Films that contain copper: search for a given work function

We searched 10 films that contain copper for one with a work function of 7.214 eV (within 0.050 eV). Candidates were calculated one after another with PBE in Quantum ESPRESSO. The table below lists the mean nearest-neighbour distance of each candidate, taken from earlier calculations.

| candidate | crystal structure | film | mean nearest-neighbour distance (Å) |
|---|---|---|---|
| Zn3Cu(0001) | P6_3/mmc | 8.6 Å | 2.6606 |
| Al2NiCu(110) | P4/mmm | 8.3 Å | 2.4909 |
| MgTiCu2(110) | P4/mmm | 6.6 Å | 2.6013 |
| CoCuAg(0001) | – | 13 Å, Ag at the surface | 2.5201 |
| CuAgS2(010) | P2_1/c | 4.8 Å | 2.2513 |
| Al3CoCuRu(010) | Amm2 | 6.2 Å | 2.5065 |
| TiCu2Mo(100) | Pmn2_1 | 6.6 Å | 2.5117 |
| NiCu4(001) | C2/m | 10.9 Å | 2.4900 |
| CuF2(001) | P2_1/c | 9.4 Å | 1.8975 |
| AlCu3(001) | Pmmn | 9.0 Å | 2.5560 |

For films that contain copper, earlier results indicated that the work function is mostly smaller where the mean nearest-neighbour distance is larger. The choice was guided by this. We started with AlCu3(001), which gave 4.510 eV. Since the result was too low, we chose CuF2(001), with a smaller mean nearest-neighbour distance (1.8975 Å). Its result was 7.245 eV. The result was within the tolerance, and the search ended with this crystal.